## What share of Se replaced by S gives Cd4TeSe3 (Pmm2) the volume per atom we are after

The aim was a volume per atom of 28.9 Å³ for Cd4TeSe3 (Pmm2), within 0.1 Å³, by adjusting the share of Se replaced by S. All runs were LDA calculations in CP2K. Bear in mind that the only settings available for runs are 0, 33.3, 66.7 and 100 %.

To begin with I did a run at 66.7 % and got 27.3 Å³. That is below the target. To see which way the value moves, a second run was needed, and at 100 % it gave 26.4 Å³. Drawing a straight line through the last two results gives about 8 % for the target. The closest setting I could use was 0 %, and there the result was 28.9 Å³. That falls within the tolerance, so no further runs were needed.